For ScAl2Ga3N6 (P3m1), the pressure is varied until the lattice parameter c equals 15.5309 Å within 0.0100 Å. All runs use PBEsol in VASP 6.6.1. The available settings are limited to 0, 2, 4 and 8 GPa.

A first run at 0 GPa gives 15.5892 Å.

So far the result is too high. It is known that pressure usually shortens the lattice parameters. The next setting was therefore 2 GPa, which gave 15.5329 Å.

This is close enough to the target. The search was completed in two runs.